Fe3Ni8Pt (Pmmm): setting the in-plane stress by biaxial strain in the (100) plane

Goal: find the biaxial strain in the (100) plane at which Fe3Ni8Pt (Pmmm) has an in-plane stress of 3.182 GPa within 0.700 GPa, using PET-OMat-S calculations in UPET 0.3.1. Runs are possible only at -3, -1.5, +1.5 and +3 %.

At +3 %, the first run gives 5.993 GPa. The value so far is too high. Since more stretching needs more tensile stress, the next run moves to +1.5 %, which gives 3.329 GPa. The target of 3.182 GPa is met within the tolerance, and the search is complete after two runs.